The question is at which biaxial strain in the (001) plane the in-plane stress of CoNi2Pt3 (C2/m) reaches 3.0 GPa, within 0.3 GPa. I answered it with EAM calculations in LAMMPS. The available settings for runs are -1.5, -0.75, +0.75 and +1.5 %, and no others.

The first run, at -1.5 %, gives -3.5 GPa. The value so far is too low. Since more stretching needs more tensile stress, the next run was +0.75 %, which gave 1.6 GPa. The linear estimate from the last two runs is about +1.37 %. The closest setting available is +1.5 %, giving 3.1 GPa. The result is within the tolerance. The search is finished after three runs.